We searched among 12 crystals of space group P1 that contain tellurium for one with an effective electron mass of 0.334 mₑ, within 0.020 mₑ, calculating the effective electron mass of one candidate at a time with r2SCAN in VASP 6.6.1.

From earlier calculations, the band gap was available for all candidates, as shown here.

| candidate | band gap (eV) |
|---|---|
| CdHg5Te6 | 0.829 |
| Cd4TeSeS2 | 0.955 |
| Li2AlGaTeSe3 | 2.679 |
| Mg2ZnCd2HgTe6 | 1.358 |
| AlCd2AgTe4 | 0.611 |
| Al4Cu4Te3SeS4 | 1.589 |
| Hf2Sn2TeSe4S3 | 1.089 |
| Hf2Sn2Te3Se4S | 0.789 |
| Al3GaTe2Se2S2 | 2.204 |
| Zn3Cd3Te4SeS | 0.744 |
| Al4Cu4TeSe3S4 | 1.735 |
| Cd5Hg3Te6SeS | 0.343 |

For crystals of space group P1 that contain tellurium, earlier results indicated that a larger band gap mostly went with a larger effective electron mass. We used this to choose among the candidates.

Starting with Cd4TeSeS2, we found an effective electron mass of 0.115 mₑ.

The last value fell short of the target, so Al4Cu4TeSe3S4, with its larger band gap of 1.735 eV, was calculated next, giving 0.227 mₑ.

From the last two results, a linear estimate gave a band gap of about 2.480 eV. Of those not yet calculated, Li2AlGaTeSe3 was nearest at 2.679 eV. It gave 0.343 mₑ.

With the value inside the tolerance around the target of 0.334 mₑ, this crystal was the answer, found after three runs.